## Finding the share of Se replaced by S that gives AlAgSe2 (I-42d) a target maximum zone-centre vibration frequency

I look for the share of Se replaced by S at which the maximum zone-centre vibration frequency of AlAgSe2 (I-42d) comes to 410.3 cm⁻¹, within 4.0 cm⁻¹, using PBEsol in the unnamed code. Only the settings 0, 25, 50, 75 and 100 % can be calculated here.

My first run is at 0 % and yields 352.4 cm⁻¹.

The first run uses the setting at one end of the range and gives a value that is too low. Only settings on one side remain, so 50 % comes next. It gives 419.7 cm⁻¹.

The target lies between the results at 0 % and 50 %, so I try 25 %, which lies between them. It gives 410.5 cm⁻¹.

This falls within the tolerance, so I ended the search.

Interpolating between the runs, I estimate that exactly 410.3 cm⁻¹ lies at about 24.9 %.